Using PET-MAD-S 1.6 in UPET 0.3.1, we look for the biaxial strain in the (001) plane at which the density of BaCuTe2 (P4/nmm) equals 6.186 g/cm³ to within 0.006 g/cm³. Keep in mind that calculations can be run only at -0.5, 0, +0.5 and +1 %, so the answer has to be one of these settings.

At 0 %, the first calculation gives 6.146 g/cm³. The result so far is too low, and stretching a crystal usually lowers its density. On that basis the search continues with -0.5 %, which returns 6.186 g/cm³. This meets the target of 6.186 g/cm³ within the tolerance, so no further runs are needed.